Search over strain along [010] under uniaxial stress for a set effective hole mass of SiGe3O8 (C2)

Goal for SiGe3O8 (C2): find the strain along [010] under uniaxial stress that gives an effective hole mass of 2.687 mₑ, to within 0.004 mₑ. Runs are done in VASP at the PBEsol level. Calculations are limited to -2, -1, 0, +1 and +2 %.

Starting at 0 %, the calculation gives 2.728 mₑ. Since the value is too high and the trend is unknown, a test run follows at +2 %: 2.768 mₑ. Straight-line estimate: -2.1 %. The run at -2 %, nearest to it, yields 2.687 mₑ. This meets the target of 2.687 mₑ. Search ends.